# Crystals that contain rubidium selected by their longitudinal speed of sound

Among 8 crystals that contain rubidium, we search for one whose longitudinal speed of sound equals 2.82 km/s to within 0.05 km/s. Each candidate is calculated in turn with PET-MAD-S 1.6 in UPET.

As a starting point, the following table gives the mean nearest-neighbour distance of each candidate, taken from earlier calculations.

```
candidate            mean nearest-neighbour distance (Å)
CsRbSCl6 (P4/nmm)                                  2.598
RbTe2Se6 (R-3m)                                    2.730
Rb5CuSe3 (P-62m)                                   2.979
RbCu4Te3 (P4/mmm)                                  2.737
CsRbNa2Be2F8 (P3)                                  1.841
CsRbSnF6 (P3m1)                                    2.212
RbKCu6S4 (Cm)                                      2.435
CsRb2KZr2F12 (P3m1)                                2.213
```

Earlier results for crystals that contain rubidium show that those with a larger mean nearest-neighbour distance mostly have a lower longitudinal speed of sound. This trend guides the choice among the candidates.

1. For RbKCu6S4, the first candidate, the calculated longitudinal speed of sound is 3.97 km/s.
2. This is too high, so a crystal with a larger mean nearest-neighbour distance is chosen next: Rb5CuSe3, with a mean nearest-neighbour distance of 2.979 Å. It gives 2.51 km/s.
3. A straight line through the last two results puts the target at a mean nearest-neighbour distance of about 2.863 Å. Among the remaining candidates, RbCu4Te3 comes nearest, at 2.737 Å, and it gives 2.83 km/s.

This crystal is therefore the one being looked for, and the search stops.